This experiment searches 12 crystals of four elements for a minimum direct gap of 0.9 eV, allowing 0.1 eV either way. Each candidate is calculated separately with LDA, using VASP 6.6.1. Before the search starts, the volume per atom of the candidates is already available from earlier calculations. The values are collected here.

| candidate | volume per atom (Å³) |
|---|---|
| KLaSn2O6 (P4/mmm) | 13.1 |
| SrCaPt3O8 (R3m) | 13.3 |
| Ca2TaBiO6 (I4/m) | 13.6 |
| W3MoSeS7 (P3m1) | 17.5 |
| TiSnPb2O6 (I4/m) | 12.4 |
| SrLa2HfO6 (P2_1/c) | 14.6 |
| BaCdAsF (P4/nmm) | 21.7 |
| Sr2LaNbO6 (Amm2) | 16.7 |
| MgZrAlIr (F-43m) | 16.0 |
| BaCaZr2O6 (Amm2) | 14.0 |
| Al3Ga3WO12 (R3) | 9.3 |
| Sr2TaBiO6 (R-3) | 14.4 |

Among crystals of four elements, a larger volume per atom has mostly gone together with a smaller minimum direct gap in earlier results. The search uses this as a guide.

1. Candidate 1 is Ca2TaBiO6, giving 2.3 eV.
2. The value is too high. We move to a larger volume per atom and take W3MoSeS7 (17.5 Å³), which gives 1.1 eV.
3. Since the value is too high, the next crystal should have a larger volume per atom. The choice is BaCdAsF, at 21.7 Å³, and it yields 0.8 eV.

This crystal is the one that was looked for, so the search ends here.